Which of 14 crystals of four elements has a formation energy of -1.020 eV/atom within 0.090 eV/atom? Candidates are calculated one at a time with PBEsol in VASP. Mean nearest-neighbour distance for each candidate, from earlier calculations:

```
candidate   structure  mean nearest-neighbour distance (Å)
LuTaPb2O6      P4/mmm                               2.1696
NaNbAg2Te4      I-42m                               2.7041
LaYBr3Cl3         P-6                               2.9106
Na2PO8F            P3                               1.5952
La6In2CN        Fm-3m                               2.7666
CdAu2GeTe4      I-42m                               2.6890
TaRuPb2O6        Pmm2                               2.0839
Sr2ScVO6       P4/mmm                               2.0745
LaRu2SbO6         R32                               2.0800
Al3CoAgPt        P4mm                               2.5699
BaSrPt2P2       P-3m1                               2.6818
Al6As4PN         Pmm2                               2.2449
MgHgSi2S6          R3                               2.3303
Sn2Pb3Se4S         Cm                               2.9536
```

Earlier results for crystals of four elements show that a larger mean nearest-neighbour distance mostly goes with a higher formation energy. This guides the choice among crystals of four elements. First run: LuTaPb2O6, giving -2.311 eV/atom. The last value is too low. Moving to a larger mean nearest-neighbour distance, the next candidate is La6In2CN, with 2.7666 Å. It gives -0.633 eV/atom. Joining the last two results by a straight line gives a mean nearest-neighbour distance of roughly 2.6289 Å for the target. The closest candidate left is BaSrPt2P2, with 2.6818 Å. It gives -1.070 eV/atom. This crystal meets the target of -1.020 eV/atom within tolerance. The search ends after three runs.